Among films with (11-20) faces: which crystal has the ionisation energy we need

The task: among 11 films with (11-20) faces, find one whose ionisation energy is 5.258 eV, within 0.100 eV. We run PBEsol in GPAW 26.7.0 for one crystal at a time. First, the band gap of every candidate. Earlier calculations give these values:

```
candidate        crystal structure    film  band gap (eV)
AlAs(11-20)               wurtzite  10.0 Å           1.49
SiSnC2(11-20)                  R3m   5.0 Å           0.18
LiAgCl2(11-20)                 R3m   4.0 Å           3.34
AsP(11-20)                     R3m   5.4 Å           0.25
Cs2O(11-20)                   R-3m   6.2 Å           0.86
AlCuTe2(11-20)                P3m1   8.5 Å           0.95
ZnCdTeSe(11-20)                R3m   4.3 Å           2.09
KTiPBr(11-20)                  R3m   3.8 Å           0.26
AlInS3(11-20)                  R3c  12.6 Å           1.04
SrGaSiH(11-20)                P3m1   4.2 Å           0.54
BN(11-20)                 wurtzite   7.6 Å           3.93
```

Among films with (11-20) faces, a larger band gap mostly goes with a higher ionisation energy, according to earlier results. That helps us pick the next candidate.

Our first calculation is for AlAs(11-20). It gives 5.474 eV. This is too high, so we go to a crystal with a smaller band gap. That is AlInS3(11-20), with 1.04 eV. Its result is 6.130 eV. For AlInS3(11-20), the value went the wrong way. The rule of thumb did not hold here. The band gap is only part of the story, so we continue. We are above the target. So we look for a smaller band gap. SiSnC2(11-20), at 0.18 eV, gives 4.832 eV. Draw a straight line through the last two results. It reaches the target near a band gap of 0.46 eV. The closest remaining candidate is SrGaSiH(11-20) (0.54 eV), and it gives 3.881 eV. The rule of thumb fails for SrGaSiH(11-20). Its result is further from the target. Other things matter besides the band gap. We go on. We are below the target. So we look for a larger band gap. AlCuTe2(11-20), at 0.95 eV, gives 5.210 eV. AlCuTe2(11-20) gives 5.210 eV. That meets the target of 5.258 eV. It took five runs.